## Determination of the strain along [001] under uniaxial stress at which ZrHfO4 (P-4m2) attains a specified band gap

Which strain along [001] under uniaxial stress gives ZrHfO4 (P-4m2) a band gap of 4.65 eV, to a tolerance of 0.01 eV? Runs with r2SCAN in Quantum ESPRESSO settle the question. Before these calculations, the structures were relaxed with PBE. Runs can be performed only at -1.5, -1, -0.5 and 0 %.

At 0 %, the starting point, the result is 4.70 eV. At the extreme setting used first, the value was too high. This leaves only the settings on one side to be tried. The run at -1 % gives 4.62 eV. A straight line through the last two runs reaches the target at about -0.62 %. The nearest available setting, -0.5 %, gives 4.67 eV. Settings -1 % and -0.5 %, which are neighbours, give results either side of 4.65 eV, and neither lies within the tolerance, so no setting is found. The closest result is that of -0.5 %, namely 4.67 eV. A straight-line estimate puts the target at about -0.70 %.